### Finding the biaxial strain in the (110) plane that gives Al4CuRu (P4/mmm) a target density

For Al4CuRu (P4/mmm) we ask which biaxial strain in the (110) plane gives a density of 4.615 g/cm³ within 0.007 g/cm³. The answer comes from a series of PET-OMAD-S calculations carried out in UPET. Our choice is restricted to -1.5, -0.75, 0, +0.75 and +1.5 %, because these are the only settings at which a run can be done.

We start at -1.5 % and obtain 4.697 g/cm³. So far the result is too high. We know that stretching a crystal usually lowers its density, and this tells us which side to move to. The next setting is -0.75 %, and it gives 4.661 g/cm³. Fitting a straight line through the last two results gives about +0.21 %. The next run is at 0 %, as close as we can get, and it gives 4.630 g/cm³. That step helped but did not reach the target, so we continue to +0.75 % and get 4.593 g/cm³. Between 0 % and +0.75 % there is no further setting to try, and neither of them comes within the tolerance of the target, even though 4.615 g/cm³ lies between their results. The closer one is 0 %, giving 4.630 g/cm³. Drawing a straight line between the two results, the target is reached at about +0.30 %.

The table below lists every run described above, in the order in which it was made.

```
strain (%)  density (g/cm³)
-1.5                  4.697
-0.75                 4.661
0                     4.630
0.75                  4.593
```